# Share of Cl replaced by Br and the volume per atom of K2PdCl4 (P4/mmm)

At which share of Cl replaced by Br does the volume per atom of K2PdCl4 (P4/mmm) come to 28.4 Å³, within 0.2 Å³? I used PBEsol calculations in VASP to find out. My runs can be set up at 0, 25, 75 and 100 % and nowhere else.

I started at 100 %, which gives 33.1 Å³.

My first run used a setting at one end of the range, and its value came out too high. That leaves only the settings on one side, so I ran 75 % next. It gives 31.8 Å³.

The linear estimate from the last two runs is about 10 %. I used 0 %, the nearest setting available, and it gives 28.5 Å³.

With this result the search is finished, after three runs in total.